Band gap of Li2TaPO6 (P4/m) as a function of pressure

Goal: find the pressure at which the band gap of Li2TaPO6 (P4/m) reaches 1.79 eV, within 0.01 eV. Calculations with PBE in CP2K. The available settings are 0, 2, 4 and 8 GPa, and no others can be run.

First run at 8 GPa gives 1.90 eV. Starting at an end of the range gave a value that was too high. That leaves settings on one side only. The next run uses 2 GPa and gives 1.79 eV. This result is close enough to 1.79 eV, and the search ends.